## CdSnO2 (Cm): share of Cd replaced by Zn required for a given mean nearest-neighbour distance

We look for the share of Cd replaced by Zn at which CdSnO2 (Cm) has a mean nearest-neighbour distance of 2.114 Å, within 0.002 Å. The runs use PBEsol in VASP. The calculations are restricted to the settings 0, 33.3, 66.7 and 100 %.

First run: 0 %, result 2.130 Å. The first run used a setting at one end of the range, and its value was too high. Only settings on one side remain, so the next run uses 33.3 %. It gives 2.114 Å. This meets the target: at 33.3 %, the value is 2.114 Å. The search took two runs.